The question is at which biaxial strain in the (001) plane the mean nearest-neighbour distance of TaSiSnC (Pmm2) reaches 2.1372 Å, within 0.0007 Å. I answered it with calculations using PET-OMat-S in UPET. As for the grid, it covers -2.4, -1.6, -0.8 and 0 % and nothing in between, since no other settings could be run.

The first run, at 0 %, gives 2.1427 Å. So far the result is too high, and stretching a crystal usually moves its atoms apart. That points to -1.6 %, and running it gave 2.1353 Å. With the target bracketed by -1.6 % and 0 %, a run at -0.8 % follows, giving 2.1387 Å. No setting hits the target. The target of 2.1372 Å lies between the results for -1.6 % and -0.8 %, two neighbouring settings, but neither is within tolerance. The closest is -0.8 % at 2.1387 Å, and a straight line between the two results reaches the target at about -1.15 %.